This section looks for a crystal among 10 films that contain indium whose surface energy is 0.478 J/m², within 0.040 J/m². Candidates are calculated one after another with PBE in the unnamed plane-wave code. The table below lists the mean nearest-neighbour distance of each candidate, taken from earlier calculations.

```
candidate          crystal structure    film  mean nearest-neighbour distance (Å)
InSn(10-10)                NiAs type  12.0 Å                                3.064
In4P3N(11-20)                    R3m   4.1 Å                                2.352
InAs(110)                zinc blende  13.1 Å                                2.661
InN(11-20)                  wurtzite  10.7 Å                                2.140
GaInAsN(11-20)                   R3m   3.8 Å                                2.063
ScAlIn2N4(010)                    Cm   8.6 Å                                1.982
ZrTiInN(11-20)                 P-6m2   6.4 Å                                2.283
GaInBAs3(11-20)                 P3m1   7.9 Å                                2.292
In6Sb3AsP2(10-10)               P31m  20.1 Å                                2.662
In3Ag5(11-20)                  P-3m1   6.2 Å                                2.902
```

For films that contain indium, earlier results suggest that the surface energy is mostly lower where the mean nearest-neighbour distance is larger. Candidates are chosen with this in mind. The search begins with InN(11-20), which gives 1.255 J/m². Too high. The search turns to In6Sb3AsP2(10-10), whose mean nearest-neighbour distance of 2.662 Å is larger, and finds 0.291 J/m². By a linear estimate from the last two results, the target corresponds to a mean nearest-neighbour distance of about 2.561 Å. Among those left, InAs(110) is nearest with 2.661 Å. It gives 0.451 J/m². This is the crystal that was looked for, so the search ends here.